**Determination of the share of C replaced by Si required for a target lattice parameter c in CN (Pnnm)**

The lattice parameter c of CN (Pnnm) was calculated with the unnamed plane-wave code at the r2SCAN+D3(BJ) level for several values of the share of C replaced by Si, until a value of 2.7768 Å was reached within 0.0300 Å. Only the settings 0, 25, 50, 75 and 100 % could be sampled in the calculations.

A first run at 25 % gave 2.4816 Å.
The value was too low. To establish the direction of the change, a further run was carried out at 0 %, which gave 2.3602 Å.
From a straight line through the two most recent points, the target is expected at about 86 %. The run at 75 %, the nearest available setting, yielded 2.7715 Å.
The deviation from the target of 2.7768 Å is smaller than the tolerance, and the search was stopped at this point.